Looking for the pressure that gives Sr2ScVO6 (P4/mmm) the wanted lattice parameter c

Task: tune the pressure until Sr2ScVO6 (P4/mmm) has a lattice parameter c of 7.8456 Å, within 0.0050 Å. All runs are PBE in VASP 6.6.1. The available settings are limited to 0, 2, 4 and 6 GPa, and the answer must be sought among these.

Starting point 0 GPa, result 7.9154 Å.

With the value too high and knowing that pressure usually shortens the lattice parameters, we step over to 4 GPa. That run gives 7.8472 Å. That is within the tolerance, so the search stops here after two runs.